We want the lattice parameter a of ZrTi3O8 (P-4m2) to come to 3.8387 Å, give or take 0.0030 Å, and we look for the pressure that does this. Each run is a SevenNet-0 calculation in SevenNet 0.13.0. We can only run the calculation at the following settings: 0, 4, 8, 12 and 16 GPa.

We begin with 0 GPa, which gives 3.8728 Å. At this point the value is too high. Recall that pressure usually shortens the lattice parameters. Following this, we move to 4 GPa, which gives 3.8540 Å. Fitting a straight line through the last two results gives about 7.3 GPa. The next run is at 8 GPa, as close as we can get, and it gives 3.8392 Å. This is close enough to 3.8387 Å, so the search is complete after three runs.